For KTaO3 (cubic perovskite), the biaxial strain in the plane normal to [111] is varied until the energy above the undeformed crystal comes within 0.9 meV/atom of 6.3 meV/atom. All runs use LDA in the unnamed plane-wave code. No setting other than -2.5, -2, -1.5, -1 and −0.5 % is open for a run.

The first calculation is done at −0.5 %. It gives 0.8 meV/atom.

The value so far is too low. It is known that the energy rises as the crystal is deformed further. The next setting is therefore −1.5 %. It gives 6.6 meV/atom. This is within the tolerance of the target. The search ends.